Search among crystals that contain cobalt for a crystal with a specified volume per atom

Among 14 crystals that contain cobalt, the aim was to find one with a volume per atom of 14.74 Å³ within 0.20 Å³. The volume per atom was calculated for one candidate at a time with PBE in VASP. The following table gives the mean atomic mass of each candidate, which was available beforehand.

```
candidate,structure,mean atomic mass (u)
CoCuC2,Amm2,36.63
Ta3CoNi2C,Fd-3m,104.45
ZnFe12Co10B6,Fm-3m,47.92
TiAlCoMo,F-43m,57.43
Al6CoNi5,P2/m,42.86
MnCoPd2,Pmmm,81.68
SrCo8P5,Pmmn,51.00
LaCo9P4,I4/mcm,56.66
Er3Co6Si2,Im-3m,82.87
Al3CoRu2,P-3m1,57.00
AlCo5Si2,Pbam,47.23
Dy3Co4Sn4,Immm,108.92
Ta2NbCo12Mo,Imm2,78.62
Mn3Co4Ge4,Immm,62.82
```

Earlier results for crystals that contain cobalt had shown a tendency for those with a higher mean atomic mass to have a larger volume per atom as well, and the search made use of this. For Al6CoNi5, the first crystal calculated, the result was 12.03 Å³. The result was too low, so a crystal with a higher mean atomic mass was chosen next: Mn3Co4Ge4, with a mean atomic mass of 62.82 u. It gave 13.50 Å³. According to a linear estimate, the target corresponded to a mean atomic mass of about 79.66 u. The next candidate was Ta2NbCo12Mo (78.62 u), which gave 11.83 Å³. For Ta2NbCo12Mo, the value moved away from the target in spite of the rule of thumb. Other factors besides the mean atomic mass evidently played a role, and further candidates were calculated. The next candidate, Dy3Co4Sn4, was chosen for its higher mean atomic mass of 108.92 u, because the previous value was too low. It gave 20.07 Å³. A straight line through the last two results placed the target at a mean atomic mass of about 89.32 u. Of the remaining candidates, Er3Co6Si2 came closest (82.87 u) and gave 14.82 Å³. The calculation for Er3Co6Si2 gave 14.82 Å³, which met the target of 14.74 Å³.